This search looks for the biaxial strain in the (100) plane that brings the density of FeCoB2 (P2_1/m) to 7.25 g/cm³ within 0.02 g/cm³. All runs use PET-OMat-S in UPET. At present, the calculations can be carried out at -3, -2, -1 and 0 % only.

Starting at 0 %, the calculation gives 7.22 g/cm³.

Our value at this stage is too low, and stretching a crystal usually lowers its density. The next setting is therefore -1 %, with a result of 7.31 g/cm³. The search ends without a setting that meets the tolerance. Results for the neighbouring settings -1 % and 0 % bracket 7.25 g/cm³, yet both miss it. Closest is 0 %, with 7.22 g/cm³, and linear interpolation places the target near -0.3 %.